**Screening crystals that contain niobium for a given density**

We searched 14 crystals that contain niobium for one with a density of 7.94 g/cm³, to within 0.10 g/cm³. Candidates were calculated one after the other with rev-vdW-DF2 in VASP 6.6.1. Before the search, the mean atomic mass of each candidate was already available. It is listed below.

| candidate | structure | mean atomic mass (u) |
|---|---|---|
| NbWTe4 | P-6m2 | 131 |
| NbReWMoS8 | Pmm2 | 68 |
| TaNbW2Te8 | P-6m2 | 139 |
| TaNbTe3Se | P3m1 | 123 |
| TaNbCr2Se8 | Pm | 84 |
| NbSnSe4 | C2/m | 88 |
| NbIN | P-6m2 | 78 |
| Nb4Te5S3 | Pm | 92 |
| NbWSe4 | P-3m1 | 99 |
| TaNbS4 | P-6m2 | 67 |
| ScNbTe2Se2 | P-6m2 | 92 |
| NbPF | P-6m2 | 48 |
| NbWO4 | P-3m1 | 57 |
| NbSi4Ge4C | R3m | 51 |

In earlier results for crystals that contain niobium, the mean atomic mass and the density mostly rise together, so that a higher mean atomic mass goes with a higher density. We use this to pick candidates.

1. The search begins with NbPF. Its density is 5.01 g/cm³.
2. This is below the target, so we turned to NbWSe4, whose mean atomic mass of 99 u is higher. Its result is 7.70 g/cm³.
3. Since the result is too low, we moved to a higher mean atomic mass and calculated TaNbTe3Se (123 u), obtaining 7.91 g/cm³.

With this result, the crystal is identified after three runs.